### Locating the strain along [010] under uniaxial stress at which WMo3Te8 (Imm2) attains a given band gap

We sought the strain along [010] under uniaxial stress at which the band gap of WMo3Te8 (Imm2) reaches 0.81 eV to within 0.01 eV, using LDA calculations in SIESTA 5.4.2. The structures were not relaxed in this step but had already been optimised with rev-vdW-DF2. Runs are available at -2.4, -1.2, 0, +1.2 and +2.4 % and at no other settings.

An initial calculation at 0 % returned 0.73 eV. With the value too low and only one run available, the direction was uncertain, so a second calculation was carried out at +1.2 %. It gave 0.79 eV. Since the step did not go far enough, the next point was taken beyond it, at +2.4 %, giving 0.81 eV. With this value inside the tolerance, the search was concluded.

The following table gathers every run mentioned in this section, arranged in the order in which each was made.

```
strain (%)  band gap (eV)
0                    0.73
1.2                  0.79
2.4                  0.81
```